## Finding the strain along [1-100] under uniaxial stress that gives SiC (P3m1) a chosen volume per atom

Which strain along [1-100] under uniaxial stress gives SiC (P3m1) a volume per atom of 10.33 Å³, within 0.01 Å³? We find out by calculation with EDIP in LAMMPS. Only the settings -1.6, -0.8, 0, +0.8 and +1.6 % are open to us.

The starting point is 0 %. There the value is 10.38 Å³. At this point the value is too high. A known fact helps here: stretching a crystal usually gives it more volume. It points the search toward -1.6 %. The value for -1.6 % is 10.28 Å³. A linear estimate from the last two runs points to about -0.80 %. The closest setting we can use is -0.8 %. The result there is 10.33 Å³. The result is close enough to 10.33 Å³. The search is complete after three runs.